### Crystals of space group Pnma selected by their minimum direct gap

The aim is to find, among 15 crystals of space group Pnma, a crystal with a minimum direct gap of 6.118 eV, allowing 0.200 eV. Calculations with r2SCAN in GPAW are done for one candidate after another. For each candidate, the table below lists the formation energy obtained in earlier calculations.

```
candidate,formation energy (eV/atom)
CaCo2O4,-1.8777
BaH2,-0.6272
CsBaI3,-2.1215
TiO2,-3.2342
Al2SiO5,-3.1473
CsI3,-1.1416
BiSeI,-0.5670
MgTiO3,-3.1445
SrHfO3,-3.6453
CuAgS,-0.1849
CaCO3,-2.4273
SrH2,-0.6610
In2O3,-1.6215
ZrO2,-3.5557
BiSI,-0.5813
```

Earlier results for crystals of space group Pnma show that those with a higher formation energy mostly have a smaller minimum direct gap. This trend guides the choice among the candidates. We begin with CaCO3, for which the calculation gives 5.484 eV. As the value is too low, the next candidate should have a lower formation energy. For Al2SiO5, with -3.1473 eV/atom, the calculation gives 6.222 eV. This crystal is therefore the one being looked for, and the search stops.